Which share of Al replaced by Ga brings the mean nearest-neighbour distance of AlAs (rock salt) to a set value?

At which share of Al replaced by Ga does the mean nearest-neighbour distance of AlAs (rock salt) reach 2.6858 Å, within 0.0030 Å? You answer this with PBE calculations in CP2K. For this task, you pick your runs from 0, 25, 50, 75 and 100 % and from nothing else.

The first run, at 25 %, gives 2.6688 Å.

Too low, and with only one point you cannot tell the direction. The next run, at 75 %, gives 2.6912 Å.

You now know the target lies between 25 % and 75 %. A run at 50 % gives 2.6782 Å.

None of the available settings works. The results for 50 % and 75 % enclose the target of 2.6858 Å, and both lie outside the tolerance. Of the two, 75 % comes closest with 2.6912 Å. A linear estimate places the target at about 65 %.